For MoTeS (R3m), the biaxial strain in the (0001) plane is sought at which the volume per atom comes to 21.458 Å³, within 0.040 Å³. Each run is a calculation with optB88-vdW in SIESTA 5.4.2. The set of settings at which calculations were possible is limited to -2.4, -1.6, -0.8 and 0 %.

The search begins at -1.6 %, where the value obtained is 21.678 Å³. At this stage the result is too high. It is known that stretching a crystal usually gives it more volume, and the search therefore moves to -2.4 %. This setting gives 21.447 Å³. The target is thus reached within the tolerance, and the search ends here. Interpolating between the calculated points, a value of exactly 21.458 Å³ would correspond to roughly -2.362 %.